Among 9 crystals of space group P6_3/mmc that contain nickel, we look for one with a mean nearest-neighbour distance of 2.40 Å, to within 0.01 Å. Each candidate is calculated in turn, with MACE-MPA-0 in MACE. The mean atomic mass is already known for every candidate, as listed below.

| candidate | mean atomic mass (u) |
|---|---|
| Ni2Ge | 63.3 |
| ZrNi2Sb | 82.6 |
| NiSb | 90.2 |
| Ni3Sb | 74.5 |
| Ni2Si | 48.5 |
| InCoNi | 77.5 |
| Ni2SbTe2 | 98.9 |
| HfNi2Sb | 104.4 |
| GaNi2 | 62.4 |

Earlier results give a guide for crystals of space group P6_3/mmc that contain nickel: when the mean atomic mass is higher, the mean nearest-neighbour distance is mostly larger as well. The first candidate is Ni2SbTe2, and its mean nearest-neighbour distance comes out as 2.59 Å. Above the target, so we choose Ni2Ge, whose mean atomic mass of 63.3 u is lower, and obtain 2.40 Å. This crystal meets the target, and we stop after two runs.